Which of 10 crystals that contain indium has an elastic constant C12 of 104 GPa, within 3 GPa? We calculate the elastic constant C12 with PET-OMat-S+D3(BJ) in UPET, one candidate at a time.

The table below lists the volume per atom for every candidate, taken from earlier calculations.

```json
[
  {"candidate": "Ga5InBi3As3", "structure": "P3m1", "volume per atom (Å³)": 28.5},
  {"candidate": "GaIn3Te2S2", "structure": "P3m1", "volume per atom (Å³)": 29.3},
  {"candidate": "Ga4InAs5", "structure": "I-4", "volume per atom (Å³)": 24.0},
  {"candidate": "LiInCl4", "structure": "R-3m", "volume per atom (Å³)": 22.4},
  {"candidate": "Ga4InAsP4", "structure": "I-4", "volume per atom (Å³)": 21.7},
  {"candidate": "InAgCl4", "structure": "R-3m", "volume per atom (Å³)": 23.5},
  {"candidate": "Sc4InN5", "structure": "I4/m", "volume per atom (Å³)": 11.5},
  {"candidate": "Ga4InAs4P", "structure": "I-4", "volume per atom (Å³)": 23.3},
  {"candidate": "Al2Ga2InSb5", "structure": "R3m", "volume per atom (Å³)": 30.2},
  {"candidate": "Ga3InTe4", "structure": "P3m1", "volume per atom (Å³)": 31.1}
]
```

The choice of the next candidate follows a trend seen in earlier results for crystals that contain indium: a larger volume per atom mostly comes with a lower elastic constant C12.

We take LiInCl4 first and obtain an elastic constant C12 of 37 GPa. Too low a value calls for a smaller volume per atom. With 11.5 Å³, Sc4InN5 fits, and its calculation yields 110 GPa. The value lies above the target. We therefore choose Ga4InAsP4, with a larger volume per atom of 21.7 Å³, and obtain 46 GPa. After three runs, the search ends without a match. The results so far, together with the rule that guides the search, place the wanted crystal at a volume per atom between 11.5 Å³ and 21.7 Å³, but none of the untried candidates falls in that range. The closest result belongs to Sc4InN5, at 110 GPa.